Which pressure brings TaNb3VN5 (R3m) to the wanted volume per atom

To find the pressure at which the volume per atom of TaNb3VN5 (R3m) comes to 10.093 Å³ (within 0.010 Å³), I did a series of r2SCAN calculations with VASP. The setup allows runs at 0, 2, 4, 6 and 8 GPa, but not at any other setting.

First I tried 0 GPa and got 10.342 Å³. With the current value too high, and given that pressure lowers the volume per atom, the sensible next step was 2 GPa. It produced 10.276 Å³.

From a linear estimate through the last two runs, the target should be at about 7.5 GPa. At 8 GPa, the nearest available setting, the result was 10.097 Å³. With that, the target of 10.093 Å³ is met within the tolerance, and the search is done.

All of the runs above are collected here in the order I ran them.

<table>
<tr><th>pressure (GPa)</th><th>volume per atom (Å³)</th></tr>
<tr><td>0</td><td>10.342</td></tr>
<tr><td>2</td><td>10.276</td></tr>
<tr><td>8</td><td>10.097</td></tr>
</table>